## AlH3 (R-3c): finding the pressure that gives a wanted lattice parameter a

The question is which pressure gives AlH3 (R-3c) a lattice parameter a of 4.28 Å, within 0.01 Å. It was answered by calculations with r2SCAN in VASP 6.6.1. Calculations are available only at the following settings: 0, 1.5, 3 and 4.5 GPa.

The first run, at 0 GPa, gives 4.42 Å.

The value so far is too high. Since pressure usually shortens the lattice parameters, the next setting to try is 1.5 GPa, which gives 4.35 Å.

A straight-line estimate through the last two runs lands at about 3.0 GPa. Since 3 GPa is the nearest available setting, that was run next, giving 4.29 Å.

The search is finished: the result lies within the tolerance, reached in three runs.